To find the strain along [010] under uniaxial stress giving Li2HgGeO4 (C222_1) a minimum direct gap of 1.554 eV (tolerance 0.005 eV), a series of PBE calculations was run in VASP 6.6.1. All calculations used geometries relaxed beforehand with PBEsol. Settings other than -1.5, 0, +1.5 and +3 % cannot be run.

Run 1 at 0 % gives 1.620 eV. Too high. With a single point the direction is undetermined, so +3 % is tried next and gives 1.555 eV. The result is within the tolerance, so no further runs are needed. Total: two runs.